Calculations with PBEsol in VASP 6.6.1 are used to find the strain along [100] under uniaxial stress at which Fe3Ni4Pt (Pmmm) has a density of 10.824 g/cm³, to within 0.005 g/cm³. The choice is limited to -1, -0.5, 0, +0.5 and +1 %, because runs were possible only at these settings.

The search begins at 0 %, and the result there is 10.850 g/cm³. Up to this point the value was too high. It is known that stretching a crystal usually lowers its density, so the search moved to +0.5 % and obtained 10.827 g/cm³. This meets the target within the tolerance, which ended the search.